**A target change in volume per atom among lead-doped crystals that contain tellurium**

This record follows a search through 9 lead-doped crystals that contain tellurium for a change in volume per atom of 1.152 %, within 0.080 %. Each candidate is calculated in turn with r2SCAN+D3(BJ), using the unnamed plane-wave code. Earlier calculations provide the distance to the site's neighbours for all candidates. They are collected here.

```
candidate    crystal structure                      defect  mean distance to neighbours (Å)
Bi2Sb2Te5S                  Cm  Pb-doped, cell of 30 atoms                            3.187
Bi3SbTe3Se3                 Cm  Pb-doped, cell of 30 atoms                            3.131
Bi3Te2S                  P-3m1  Pb-doped, cell of 36 atoms                            3.194
Sb2Te2Se                  R-3m  Pb-doped, cell of 35 atoms                            3.107
In3Te4                    R-3m  Pb-doped, cell of 28 atoms                            3.135
Sb2TeSe2                   R3m  Pb-doped, cell of 35 atoms                            3.043
GeBiTe3                  P-31m  Pb-doped, cell of 30 atoms                            3.215
Ga3InTeS3                 P3m1  Pb-doped, cell of 32 atoms                            2.939
GaIn3Te2Se2               P3m1  Pb-doped, cell of 32 atoms                            2.954
```

We rely on a trend seen in earlier results for lead-doped crystals that contain tellurium. Those with a larger distance to the site's neighbours mostly have a smaller change in volume per atom.

The search begins with Pb-doped Bi3SbTe3Se3, and the result is -0.816 %.

Too low. Moving to a smaller distance to the site's neighbours, the search takes Pb-doped Ga3InTeS3, at 2.939 Å, which returns 1.988 %.

The value is too high, which points to a larger distance to the site's neighbours. The next choice, Pb-doped Sb2TeSe2 at 3.043 Å, yields 0.393 %.

The value lies below the target. The next candidate, Pb-doped GaIn3Te2Se2, has a smaller distance to the site's neighbours of 2.954 Å and yields 1.077 %.

This crystal meets the target of 1.152 %, and the search stops after four runs.